Using VASP and PBEsol, a series of runs was performed on Al3CoNi (Imm2) to locate the biaxial strain in the (100) plane at which its mean nearest-neighbour distance equals 2.3824 Å within 0.0020 Å. Only the following settings can be computed: -1, -0.5, 0, +0.5 and +1 %.

At 0 %, the initial calculation yields 2.3912 Å. So far the value is too high. It is known that stretching a crystal usually moves its atoms apart. The search therefore continues with -1 %, and the result is 2.3748 Å.

From a linear estimate based on the last two runs, about -0.54 % is expected to give the target. The calculation is therefore run at -0.5 % and returns 2.3831 Å. This value meets the target within the tolerance, and the search is therefore complete.